AlB3P2N2 (P3m1): finding the right biaxial strain in the (0001) plane for a target mean nearest-neighbour distance

Task: tune the biaxial strain in the (0001) plane until AlB3P2N2 (P3m1) has a mean nearest-neighbour distance of 1.8104 Å, within 0.0020 Å. All runs are r2SCAN+D3(BJ) in VASP 6.6.1. The available settings are limited to -2.4, -1.2, 0, +1.2 and +2.4 %, and the answer must be sought among these.

Run 1 at 0 % gives 1.8408 Å.

With the value too high and knowing that stretching a crystal usually moves its atoms apart, we step over to -2.4 %. That run gives 1.8113 Å. That is within the tolerance, so the search stops here after two runs.